## The minimum direct gap of WMoSe2S2 (P-6m2) as a function of biaxial strain in the (0001) plane

The aim here is to find the biaxial strain in the (0001) plane at which the minimum direct gap of WMoSe2S2 (P-6m2) reaches 0.579 eV, within 0.010 eV. The calculations use PBE+D3(BJ) in the unnamed code. The settings available for the runs were -1, -0.5, 0, +0.5 and +1 %, and no others.

Our first run is at 0 %, and it comes out at 0.678 eV.

That is too high, and one run does not tell us which way to go, so a second run follows at +0.5 %. It gives 0.616 eV.

The straight line through the last two points meets the target at roughly +0.80 %. At +1 %, the closest available setting, the result is 0.556 eV.

The results for +0.5 % and +1 %, two neighbouring settings, bracket the target of 0.579 eV, but each lies outside the tolerance. The nearest is the one for +1 %, which gives 0.556 eV. A straight line between the two results crosses the target at about +0.81 %.